The aim is to find, among 14 crystals that contain arsenic, a crystal whose volume per atom is 19.3 Å³ to within 0.7 Å³. Candidates were calculated one after another using PBE in VASP.

The known mean atomic masses of the candidates are as follows.

| candidate | mean atomic mass (u) |
|---|---|
| GaAs (NiAs type) | 72.32 |
| BAs3 (Cu3Au type) | 58.89 |
| BiAs (wurtzite) | 141.95 |
| Cs2ZnAs2 (P-3m1) | 96.21 |
| InAs3 (Im-3m) | 84.90 |
| Si3As (P6_3/mmc) | 39.79 |
| Li3GaAs2 (P6/mmm) | 40.06 |
| In4Sb3As (P-4m2) | 112.44 |
| AlB2As3 (I-4m2) | 45.56 |
| GaAs (CsCl type) | 72.32 |
| CaMg2As6 (Fm-3m) | 59.80 |
| SiAs3 (Fm-3m) | 63.21 |
| AsSe2 (I4/mmm) | 77.62 |
| AlB3As4 (I-42m) | 44.89 |

Within crystals that contain arsenic, the mean atomic mass and the volume per atom have mostly risen together in earlier results, those with a higher mean atomic mass having a larger volume per atom. The next candidate is chosen accordingly.

For AlB3As4, the first candidate, the calculated volume per atom is 16.2 Å³. The value lies below the target. BAs3, whose mean atomic mass is higher at 58.89 u, is therefore calculated next and gives 16.9 Å³. The last two results define a straight line. It reaches the target at a mean atomic mass of about 106.89 u. Among those left, In4Sb3As is closest, at 112.44 u, and gives 34.9 Å³. Linear estimate from the last two results: a mean atomic mass of about 66.03 u. The closest remaining candidate is SiAs3, at 63.21 u. It gives 18.1 Å³. To raise the result, a candidate with a higher mean atomic mass is needed. GaAs (NiAs type), at 72.32 u, gives 19.8 Å³. This is the crystal that was looked for, and the search concludes after five runs.